Finding a crystal with a target minimum direct gap among crystals with the wurtzite structure

This search runs through 12 crystals with the wurtzite structure, one mBJ calculation in VASP 6.6.1 at a time, until a minimum direct gap of 3.02 eV, within 0.20 eV, turns up. Before these calculations, PBE relaxes the crystal structures. The following table gives the known mean atomic mass of each candidate.

| candidate | mean atomic mass (u) |
|---|---|
| GaN | 42 |
| InSb | 118 |
| AlAs | 51 |
| MgO | 20 |
| ZnSe | 72 |
| AlP | 29 |
| SiGe | 50 |
| ZnS | 49 |
| InN | 64 |
| MgS | 28 |
| AlN | 20 |
| AlSb | 74 |

Among crystals with the wurtzite structure, a higher mean atomic mass mostly goes with a smaller minimum direct gap, according to earlier results. The search uses this to pick its next candidate. For AlN, the first candidate, the calculation returns 5.21 eV. That is too high, so we pick a crystal with a higher mean atomic mass: AlAs, with 51 u. It gives 2.37 eV. A straight line through the last two results puts the target at a mean atomic mass of about 44 u. Of the remaining candidates, GaN comes nearest with 42 u, and it gives 2.89 eV. With 2.89 eV, GaN hits the target of 3.02 eV. The search takes three runs.